At which biaxial strain in the (001) plane does the band gap of KAl2TlF8 (Cmmm) come to 6.358 eV, to within 0.006 eV? Calculations with HSE06@PBE in GPAW 26.7.0 are used to answer this. The crystal structures had been relaxed with PBEsol before these calculations were performed. Calculations are available only at the following settings: -1, 0, +1 and +2 %.

At 0 %, the initial calculation yields 6.340 eV.

The value is too low, and one run alone does not indicate how the setting should change. A second calculation at +1 % yields 6.372 eV. The target of 6.358 eV is not reached within the tolerance at any available setting. It falls between the values obtained at 0 % and +1 %, which are neighbours in the list of settings. The setting +1 % gives the nearest value, 6.372 eV, and linear interpolation suggests about +0.6 % for the target.